The task is to find, among 11 crystals of space group C2, one whose band gap is 0.85 eV to within 0.10 eV. Each candidate is calculated separately with HSE06 in VASP. The crystal structures were relaxed beforehand with r2SCAN. The mean atomic mass of every candidate is already known and is listed below.

```
candidate,mean atomic mass (u)
K2BiSbO4,59.1
AlIn3Cu2Au2Te8,119.6
ScAl2In3N6,44.0
HfWO5,63.2
Nb3AsP2,69.3
Al2GaIn4B3Sb10,91.6
Ag2HgSnSe2S2,94.6
Zn2Sn2As3P,78.0
Zn2Sn2SbAs3,89.3
Li7Mn4IrO12,27.2
Sc2In2N3F3,41.9
```

Among crystals of space group C2, a higher mean atomic mass mostly goes with a smaller band gap, according to earlier results. We use this to choose the next candidate.

The search starts with Zn2Sn2SbAs3, which gives 0.50 eV.

Since the value is too low, we choose Zn2Sn2As3P, whose mean atomic mass is lower, at 78.0 u. Its result is 0.92 eV.

This is the crystal we were looking for, so the search ends here.